Which of 14 crystals that contain cobalt has a density of 7.31 g/cm³, within 0.20 g/cm³? To answer this, we calculate the density of one candidate after another with r2SCAN in VASP 6.6.1.

For all candidates, the mean atomic mass is known in advance. The values are as follows.

```
candidate,structure,mean atomic mass (u)
YCo3,R-3m,66.4
Nb5Co4W,P4/mmm,88.4
Co2Ni,CdI2 type,58.9
CoNiRu2Si8,Cm,45.4
MgCo6Si6,P6/mmm,42.0
AlCo2SiGe,P3m1,49.1
Sc3CoC4,Immm,30.2
CoCuAgSn,Pmmm,87.3
CoAgSn8,C222,111.6
TiTaNbCo9,P4mm,71.0
Al5CoCu,Cm,36.8
TiCoSb,half-Heusler,76.2
AlCo2Ge2,P-3m1,58.0
MgZn2CoF8,P-1,30.5
```

Among crystals that contain cobalt, a higher mean atomic mass has mostly gone together with a higher density in earlier results. We use this tendency to choose among the candidates. Starting with Nb5Co4W, we obtain 10.06 g/cm³. The result exceeds the target. We therefore turn to AlCo2Ge2, whose mean atomic mass is lower at 58.0 u, and obtain 7.29 g/cm³. This crystal is therefore the one sought, and the search ends here.